The question: at which biaxial strain in the (0001) plane does the minimum direct gap of BN (P6_3/mmc) reach 3.32 eV, within 0.01 eV? Calculations with LDA in GPAW answer it. The geometries come from an earlier relaxation with rev-vdW-DF2. Runs are available only at -2, -1, 0, +1 and +2 %.

First run: at −2 %, the result is 3.55 eV. The search starts at the edge of the range of settings. That first value is already too high. So every remaining candidate lies on one side. Next comes 0 %. The result is 3.39 eV. The last two runs define a straight line. That line hits the target at roughly +0.9 %. The run at +1 %, the nearest setting, gives 3.32 eV. This falls within the tolerance. No further runs are needed.